The net spin moment per atom of MnFeAs (P-62m) should come to 1.365 μB, within 0.004 μB. The biaxial strain in the (0001) plane that achieves this is sought with PBEsol in VASP. The available settings are -2, -1, 0, +1 and +2 %, and nothing in between can be run.

A first calculation at 0 % returns 1.404 μB. Too high so far. With a single point the direction is unknown, so +2 % is tried next, giving 1.453 μB. From the last two runs, a linear estimate gives roughly -1.6 %. -2 % is the nearest setting on offer, and it yields 1.366 μB. Here the search ends, since the result is within the tolerance.